For GaNiCuPd (F-43m), the question is which pressure gives a Fermi velocity of 5.683 ×10⁵ m/s within 0.020 ×10⁵ m/s. It is answered with PBE calculations, run in VASP 6.6.1. The choice is limited to 0, 2.5, 5 and 10 GPa, since these are the only settings at which runs can be made.

Starting at 0 GPa, the calculation gives 5.531 ×10⁵ m/s. The first run used a setting at one end of the available range, and its result was too low. Only settings on one side of it remain, so the next run uses 2.5 GPa, which gives 5.581 ×10⁵ m/s. Following a straight line through the last two runs, the target lies near 7.6 GPa. The next run uses 10 GPa, the nearest setting, and gives 5.719 ×10⁵ m/s. With the target between the results at 2.5 GPa and 10 GPa, the next setting is 5 GPa, inside that range. The result is 5.629 ×10⁵ m/s. Since the results for 5 GPa and 10 GPa bracket 5.683 ×10⁵ m/s but neither is within the tolerance, no available setting meets the target. The closest result, 5.719 ×10⁵ m/s, comes from 10 GPa. A linear estimate between the two puts the target at approximately 8.0 GPa.